Films with (110) faces that contain antimony: screening for a given surface energy

The question is which of 11 films with (110) faces that contain antimony has a surface energy of 0.529 J/m², within 0.030 J/m². I calculated candidates one at a time using PET-OMat-S in UPET 0.3.1.

The table below gives the mean nearest-neighbour distance of each candidate, taken from earlier calculations.

| candidate | crystal structure | film | mean nearest-neighbour distance (Å) |
|---|---|---|---|
| ZnSnSb2(110) | I-42d | 8.9 Å | 2.7144 |
| CdAuSb(110) | half-Heusler | 4.7 Å | 2.7736 |
| Ti3Sn2Sb2(110) | C2/m | 8.0 Å | 2.7798 |
| MnNiSb(110) | half-Heusler | 4.1 Å | 2.4413 |
| AlSb(110) | zinc blende | 13.1 Å | 2.6844 |
| LaGaSb2(110) | C222_1 | 8.5 Å | 2.8816 |
| ZnCdSb4(110) | F222 | 6.9 Å | 2.7395 |
| InSb(110) | zinc blende | 13.8 Å | 2.8622 |
| MgCuSb(110) | half-Heusler | 10.9 Å | 2.6378 |
| Ni3Sn2Sb2(110) | C2/m | 11.4 Å | 2.5509 |
| TaCoSb(110) | half-Heusler | 6.3 Å | 2.5293 |

The choice follows a trend seen earlier among films with (110) faces that contain antimony, where a larger mean nearest-neighbour distance mostly goes with a lower surface energy.

1. First candidate: ZnSnSb2(110), with 0.428 J/m².
2. Since the result is below the target, I picked AlSb(110), with a smaller mean nearest-neighbour distance of 2.6844 Å. Its result is 0.543 J/m².

That is close enough to 0.529 J/m², so the search ends with this crystal.